**Locating a crystal of required volume per atom among crystals that contain tellurium**

Among 8 crystals that contain tellurium we look for a crystal whose volume per atom is 31.8 Å³ to within 0.5 Å³. Each candidate is calculated separately with PBE, using the unnamed code. Known mean atomic masses of the candidates:

```
candidate	structure	mean atomic mass (u)
NbSn2Te3	P-3m1	118.85
Pb4TeSe3	P4/mmm	149.16
Pb3TeSe2	I4/mmm	151.19
Si2Te4S	P-3m1	85.52
Mg5Te2	P4/mmm	53.82
Ti2Te2S	P-3m1	76.60
Bi4Te3	P-43m	174.10
TiSnTe3	P4/mmm	109.88
```

For crystals that contain tellurium, earlier results indicate that a higher mean atomic mass mostly goes with a larger volume per atom. The search uses this relation. We start with NbSn2Te3, which gives 29.1 Å³. The value is too low. Moving to a higher mean atomic mass, we calculate Pb3TeSe2, whose mean atomic mass is 151.19 u, and obtain 31.9 Å³. The search ends here after two runs: this crystal meets the target.